# Which of the crystals of space group Cmme has the mean nearest-neighbour distance we want

Our task is to find, among 10 crystals of space group Cmme, a crystal with a mean nearest-neighbour distance of 2.5317 Å, within 0.0100 Å. Each candidate gets its own EAM calculation in LAMMPS 22 Jul 2025. For each candidate, the mean atomic mass is already known. Here it is:

| candidate | mean atomic mass (u) |
|---|---|
| WMo | 139.9 |
| FeMo | 75.9 |
| AgMo | 101.9 |
| W2Mo | 154.5 |
| TiW | 115.9 |
| FeCo | 57.4 |
| CoCu | 61.2 |
| AuPt | 196.0 |
| WMo3 | 117.9 |
| TaW | 182.4 |

Earlier results for crystals of space group Cmme show that those with a higher mean atomic mass mostly have a larger mean nearest-neighbour distance. We use that to pick which candidate to try.

We begin with WMo and get 2.7365 Å. That is too high, so we pick a crystal with a lower mean atomic mass: FeCo, at 57.4 u, which gives 2.4486 Å. If we draw a straight line through the last two points, the target sits near a mean atomic mass of 81.2 u. The closest remaining candidate is FeMo, at 75.9 u, and it gives 2.5324 Å. So this is the crystal we are looking for, and we stop after three runs.